Finding the biaxial strain in the (010) plane that gives HfNbCo4Si4 (Cmmm) a chosen density

The target is a density of 7.66 g/cm³ for HfNbCo4Si4 (Cmmm), with a tolerance of 0.01 g/cm³. Runs with PBE in GPAW 26.7.0 are made at different values of the biaxial strain in the (010) plane until it is met. Runs can be carried out at 0, +0.8, +1.6 and +2.4 %, and at no other setting.

At +0.8 %, the first calculation gives 7.73 g/cm³. The value so far is too high. It is known that stretching a crystal usually lowers its density. The next run therefore uses +1.6 %, which gives 7.65 g/cm³. With this value the target is reached within the tolerance. The search is complete. The exact target of 7.66 g/cm³ would correspond to about +1.500 %, by interpolation between the runs.